Which of 12 crystals that contain hafnium has a volume per atom of 15.18 Å³, within 0.70 Å³? The volume per atom is calculated with PBE in VASP 6.6.1, one candidate at a time. The mean atomic mass of each candidate is already known:

| candidate | mean atomic mass (u) |
|---|---|
| Hf4Cl3 (P6/mmm) | 117.19 |
| HfN2 (cubic Laves) | 68.83 |
| HfNbSe4 (P6mm) | 97.88 |
| Hf2O3 (Cm) | 81.00 |
| Hf3SnS4 (I4/mmm) | 97.80 |
| HfSi2B4 (Pmmm) | 39.70 |
| HfSiO4 (Fm-3m) | 45.10 |
| Hf5PbO2 (Cmmm) | 141.46 |
| Hf3Cu (ReO3 type) | 149.75 |
| Hf3C2 (C2/m) | 111.90 |
| HfC (rock salt) | 95.25 |
| Hf2Al3B (Pmmm) | 74.79 |

Past results for crystals that contain hafnium: where the mean atomic mass is higher, the volume per atom is mostly larger too. Choosing candidates on that basis.

Began with Hf5PbO2 and got 25.43 Å³. Too high, so next a crystal with a lower mean atomic mass: Hf3SnS4 (mean atomic mass 97.80 u), which gives 24.71 Å³. Since the last result is too high, tried HfSiO4 (a lower mean atomic mass, 45.10 u) and got 15.04 Å³. This crystal meets the target of 15.18 Å³. Search ended after three runs.